In this part I wanted to find out at which biaxial strain in the (100) plane the volume per atom of Sc2ZrHf5N2 (Amm2) reaches 17.675 Å³, within 0.030 Å³. To answer this I ran calculations with PBEsol in VASP. The settings available to me were -2.25, -1.5, -0.75 and 0 %, and no others.

For a starting point I chose −0.75 %. This gave 17.847 Å³. Because stretching a crystal usually gives it more volume, and my value was too high, I tried −2.25 % next and obtained 17.496 Å³. A linear estimate from the last two runs put the target at about −1.49 %. I could not use that value exactly, so I ran −1.5 % instead and obtained 17.672 Å³. That is close enough to the target of 17.675 Å³, and the search ended after three runs.